**Finding the pressure that gives KH (rock salt) a chosen effective hole mass**

The question here is at which pressure the effective hole mass of KH (rock salt) reaches 1.08 mₑ, within 0.02 mₑ. I answered it with revPBE calculations in FLEUR. Before these calculations, all structures were relaxed with PBEsol. We were limited to runs at 0, 1.5, 3 and 6 GPa.

At 0 GPa, the first run gives 1.23 mₑ. A value above the target at the end of the range leaves only one direction open. The run with 3 GPa comes next and gives 1.01 mₑ. Following a straight line through the last two points, the target lies near 2.0 GPa. The next run is therefore at 1.5 GPa. It gives 1.09 mₑ. The target of 1.08 mₑ is met within the tolerance. The search took three runs.